This section describes a search for the biaxial strain in the (001) plane that brings the density of LaYAl2O6 (I-42m) to 5.63 g/cm³, within 0.02 g/cm³. All runs use SevenNet-0 in SevenNet. Runs can be carried out at -3, -1.5, 0, +1.5 and +3 % only.

At 0 %, the starting point, the calculation returns 5.83 g/cm³. At this stage the result is too high. It is known that stretching a crystal usually lowers its density. The search therefore moves to +1.5 %, where the calculated value is 5.73 g/cm³.

A straight line through the last two runs reaches the target at about +3.0 %. The nearest available setting is +3 %, which gives 5.62 g/cm³. This result is within the tolerance, and the search ends after three runs.